### Tuning the density of Sc7InN8 (C2/m) through the biaxial strain in the (010) plane

For Sc7InN8 (C2/m), the biaxial strain in the (010) plane is varied until the density reaches 4.94 g/cm³ within 0.01 g/cm³, with each run calculated by PET-MAD-S 1.6 in UPET. At settings other than -1, -0.5, 0, +0.5 and +1 %, no runs could be done.

The first run, at 0 %, gives 4.91 g/cm³. Up to this point the value was too low. It is known that stretching a crystal usually lowers its density, so the search moved to -1 % and obtained 4.98 g/cm³.

A linear estimate from the last two runs puts the target at about -0.43 %, so the next run is at -0.5 %, the nearest setting available. It gives 4.94 g/cm³. The result lies close enough to 4.94 g/cm³ to count as a match, and the search stopped here.